### Target density within crystals that contain oxygen: candidate search

The density is calculated with LDA in CP2K for one candidate at a time, until one of 14 crystals that contain oxygen gives 5.839 g/cm³ within 0.200 g/cm³.

The following table gives the mean atomic mass of each candidate, known in advance.

```
candidate                  mean atomic mass (u)
Ca2SeO (P4/mmm)                           43.78
Cd2BiSbO6 (R3)                            65.16
NaTlO2 (R-3m)                             64.84
LaScO3 (cubic perovskite)                 46.37
LaSn2O6 (I-42m)                           52.48
Zr6Al2CO (C2/m)                           62.93
Ge2CO6 (C2)                               28.14
MgZn2O3 (P3m1)                            33.84
ZrSnPb2O6 (I4mm)                          72.03
GaInCdO4 (Imma)                           51.56
SnSO4 (Pnma)                              35.79
NaAgO (half-Heusler)                      48.95
MgO (zinc blende)                         20.15
ZnIn2SnO6 (P-6m2)                         50.97
```

In choosing among the candidates, use is made of the observation that, for crystals that contain oxygen, a higher mean atomic mass mostly goes with a higher density.

First, Ca2SeO is calculated. Its density is 3.704 g/cm³.

The result is too low. NaTlO2, whose mean atomic mass is higher at 64.84 u, follows and gives 8.268 g/cm³.

A straight line through the last two points meets the target at a mean atomic mass of about 53.63 u. The nearest remaining crystal is LaSn2O6 (52.48 u), which gives 6.292 g/cm³.

A straight line through the last two results puts the target at a mean atomic mass of about 49.65 u. NaAgO comes nearest among those left (48.95 u) and gives 5.854 g/cm³.

This matches 5.839 g/cm³ within the tolerance, so the search is concluded with this crystal.